Calculations with PET-OMAD-S in UPET were used to determine the share of Se replaced by S for which KLiSe (P4/nmm) reaches a mean nearest-neighbour distance of 2.79 Å, within 0.01 Å. Calculations are available only at 0, 25, 50, 75 and 100 %, so the answer is limited to these settings.

The search began at 0 %, where the value is 2.85 Å. With the first run at an extreme setting giving too high a value, there was only one way to go, and 25 % was run next, giving 2.79 Å. The target, 2.79 Å, is thus reached within the tolerance after two runs, and the search ends.